## Finding the share of Si replaced by Ge that gives PtSi (Pnma) a target lattice parameter a

At what share of Si replaced by Ge does PtSi (Pnma) reach a lattice parameter a of 5.8373 Å, within 0.0050 Å? I worked it out with PET-OMat-S calculations in UPET. Runs are only possible at 0, 25, 50, 75 and 100 %, so I'll stick to those.

My first run was at 25 %, which gives 5.7228 Å. The value is below the target, and with a single point I can't tell the direction, so I tried 0 % next, which gives 5.6537 Å. A linear estimate from the last two runs gives roughly 66 %, so the next run was at 75 %, the closest I can do, with 5.8360 Å. Since this is within the tolerance, I ended the search here.